There are 12 crystals that contain vanadium to choose from, and the aim is a maximum lasting d-shell moment of 0.4 μB, within 0.1 μB. Each candidate's maximum lasting d-shell moment is computed separately at the PBEsol+DMFT level in w2dynamics. Structural relaxation had been carried out in advance with rVV10. The DMFT results are for the paramagnetic state at 600 K. Previous calculations provide the maximum instantaneous d-shell moment for all of the candidates. These values are given below.

```
candidate	structure	max. instantaneous moment of a d shell (μB)
VCrTe4	P-3m1	3.4
VTe2	CdI2 type	2.2
HfVSe2S2	P3m1	2.0
HfVSe4	P-3m1	2.0
VSnS4	P-3m1	1.9
HfVS4	P-3m1	1.9
ZrVS4	P-3m1	1.9
VSe2	CdI2 type	1.9
VPt2S6	C2/m	1.9
HfVSe2S2	P-3m1	2.0
TiVS4	P-3m1	1.9
VS2	P6_3mc	1.8
```

The choice is guided by earlier results for crystals that contain vanadium, in which the maximum lasting d-shell moment is mostly larger where the maximum instantaneous d-shell moment is larger.

The first candidate is VSnS4, whose maximum lasting d-shell moment comes out at 1.0 μB. This is too high, so a crystal with a smaller maximum instantaneous d-shell moment is taken next: VS2, whose maximum instantaneous d-shell moment is 1.8 μB. It gives 0.4 μB. This is the crystal that was looked for, and no further candidates need be examined.